Calculations with PBE in VASP are performed on one candidate at a time to find which of 15 point defects in crystals that contain indium has a substitution energy of 3.655 eV, within 0.200 eV. The following table lists the candidates together with their distance to the site's neighbours, taken from earlier calculations.

\begin{tabular}{lrrr}
\hline
candidate & crystal structure & defect & mean distance to neighbours (Å) \\
\hline
AlIn2Sb2As & Imm2 & Zn-doped, −4.5\% biaxial strain in the (001) plane, cell of 30 atoms & 2.5777 \\
InBN2 & P-4m2 & Pb-doped, cell of 32 atoms & 2.2585 \\
Ga3InP4 & R3m & Se-doped, cell of 32 atoms & 2.5886 \\
AlInS3 & R3c & Ge-doped, cell of 30 atoms & 2.5714 \\
AlInCu2O4 & C2/m & Ge-doped, cell of 32 atoms & 2.0012 \\
Sc4InN5 & C2/m & C-doped, cell of 30 atoms & 2.2936 \\
CaAl2InAs & P3m1 & Zn-doped, cell of 30 atoms & 2.7083 \\
In2PN & P3m1 & C-doped, cell of 36 atoms & 2.2486 \\
YAlInN3 & P3m1 & C-doped, cell of 24 atoms & 2.3163 \\
Sc3InN4 & Fmmm & S-doped, cell of 32 atoms & 2.4757 \\
In2BAs2P & I-4m2 & Fe-doped, cell of 30 atoms & 2.4803 \\
Al5Ga2InN8 & P-42m & Sn-doped, cell of 32 atoms & 2.0915 \\
AlInCdO4 & Imma & N-doped, cell of 28 atoms & 2.1183 \\
Sc2AlGaIn2N6 & Pmm2 & Sn-doped, cell of 24 atoms & 2.3072 \\
GaIn3N4 & P-43m & Cd-doped, cell of 32 atoms & 2.2682 \\
\hline
\end{tabular}

For point defects in crystals that contain indium, it is known from earlier results that the substitution energy is mostly lower where the distance to the site's neighbours is larger. This relation served as a guide in the search.

A value of 3.443 eV is found for the first candidate, C-doped YAlInN3.

This result is too low, so a crystal with a smaller distance to the site's neighbours is taken next: C-doped Sc4InN5, with a distance to the site's neighbours of 2.2936 Å. It gives 3.554 eV.

The target of 3.655 eV is reached within the tolerance, and the search was completed after two runs with this crystal.